### Finding the right pressure for a chosen lattice parameter c in HfTiS4 (P2/m)

We look for the pressure that gives HfTiS4 (P2/m) a lattice parameter c of 6.042 Å, within 0.005 Å. Each run is a SevenNet-0+D3(BJ) calculation in SevenNet. Runs were possible at a fixed set of settings only. These were 0, 1, 2 and 4 GPa.

We start at 0 GPa. The result is 6.055 Å.

The search tries 1 GPa next and gets 6.028 Å. The reason for this choice is simple. The value was too high, and pressure usually shortens the lattice parameters.

No setting hits the target. 0 GPa and 1 GPa sit next to each other, and their results bracket 6.042 Å. Both miss by more than the tolerance allows. 0 GPa comes closest, at 6.055 Å. Drawing a straight line between them puts the target near 0.5 GPa.